At which pressure does ZrHf3O8 (Cmmm) attain a lattice parameter a of 6.995 Å, to within 0.006 Å? This was determined from PBEsol calculations performed with VASP. Calculations are available only at the following settings: 0, 5, 10 and 15 GPa.

We began at 0 GPa, which yields 7.116 Å.

It is known that pressure usually shortens the lattice parameters. As the value so far was too high, the search moved to 5 GPa, where the result was 7.073 Å.

The straight line through the last two points meets the target at roughly 14.1 GPa. We therefore ran 15 GPa, the nearest available setting, and obtained 6.997 Å.

This agrees with the target of 6.995 Å within the tolerance, and the search ends after three runs.